In this example we wanted to know at which biaxial strain in the (001) plane the minimum direct gap of MgCu2SiS4 (I-42m) reached 2.937 eV, within 0.006 eV. We answered this with HSE06 calculations in the unnamed plane-wave code. All structures had been relaxed with r2SCAN before we ran the calculations described here. We restricted ourselves to 0, +0.75, +1.5 and +2.25 %, because no calculations could be carried out at any other setting.

At 0 %, the first calculation gave 2.979 eV. We had started at one end of the range, and the result there was already too high. Because no setting lay further out on that side, the search could only continue in the other direction. The next run used +0.75 % and returned 2.941 eV. The value lay within the tolerance, and the search was complete after two runs.